Locating a desired band gap among crystals of space group P3m1

The question here is which of 10 crystals of space group P3m1 has a band gap of 1.07 eV, within 0.04 eV. I calculated the band gap for one candidate at a time with PBEsol+D3(BJ) in VASP 6.6.1. The structures used here had previously been relaxed with PBE. The mean atomic mass of each candidate is already known and is listed below.

```
candidate  mean atomic mass (u)
InAlN2                       42
Cd2SeS                       84
Al2InP2N                     41
Al2InN3                      35
MgZn4CdO6                    41
Ga2SbAs                      84
ZnCdO2                       52
Ga2SbP                       73
MgZn4SnO6                    42
GaAlN2                       31
```

Earlier results for crystals of space group P3m1 show that those with a higher mean atomic mass mostly have a smaller band gap, and I used this to guide the choice. I began with GaAlN2, which gave 2.39 eV. To bring the value down, I chose Ga2SbP, whose mean atomic mass is higher at 73 u. Its result was 0.00 eV. I estimated the required mean atomic mass at about 54 u with a straight line through the last two points. ZnCdO2, at 52 u, was the closest match left and gave 0.00 eV. With the result too low, a lower mean atomic mass was called for, and Al2InN3 (35 u) came next, giving 1.06 eV. This crystal is the one that was sought, and the search ended after four runs.